Calculations with PET-OMAD-S in UPET are used to find the biaxial strain in the (001) plane at which AlGa7As5P3 (Pm) has a density of 4.63 g/cm³, within 0.01 g/cm³. The set of permitted settings is limited to -2, -1, 0, +1 and +2 %.

At -2 %, the first run yields 4.84 g/cm³.

The result is too high, and because stretching a crystal usually lowers its density, the search moves to -1 %. This run gives 4.76 g/cm³.

A straight line through the last two runs reaches the target at about +0.6 %. The nearest available setting is +1 %, which gives 4.62 g/cm³.

That lies within the tolerance, which ends the search.